**Selecting among crystals of space group P31m by transverse speed of sound**

This section identifies which of 14 crystals of space group P31m reaches a transverse speed of sound of 4.701 km/s to within 0.200 km/s. Each candidate is calculated in turn with PBEsol in VASP 6.6.1.

The following table lists the mean nearest-neighbour distance of the candidates, taken from earlier calculations.

```
candidate      mean nearest-neighbour distance (Å)
Li5AgI6                                      2.744
Al2InB3N6                                    1.662
Al2InSi3C3N3                                 1.866
B6SbP5                                       1.978
MgZn3Cd2S6                                   2.366
CdHg5Se6                                     2.652
AlB5N6                                       1.588
Ge5SnC6                                      1.988
Mg3Zn2CdSe3S3                                2.411
Al2GaB3N6                                    1.645
Sc3Al2InN6                                   1.978
Mg3Zn2CdO6                                   1.992
Al5InP6                                      2.378
Al6SbAs3P2                                   2.428
```

The choice of candidates follows a trend from earlier results for crystals of space group P31m: a larger mean nearest-neighbour distance mostly comes with a lower transverse speed of sound. For MgZn3Cd2S6, the first candidate, the transverse speed of sound comes out as 2.388 km/s. The value is too low. We therefore turn to B6SbP5, whose mean nearest-neighbour distance is smaller at 1.978 Å, and obtain 6.189 km/s. From the last two results, a linear estimate suggests a mean nearest-neighbour distance of about 2.130 Å. Among the remaining crystals, Mg3Zn2CdO6 (1.992 Å) is closest, and its value is 2.860 km/s. This is below the target, so a crystal with a smaller mean nearest-neighbour distance is next: Ge5SnC6, with 1.988 Å. It gives 4.756 km/s. It is the crystal that was looked for, and the search ends here.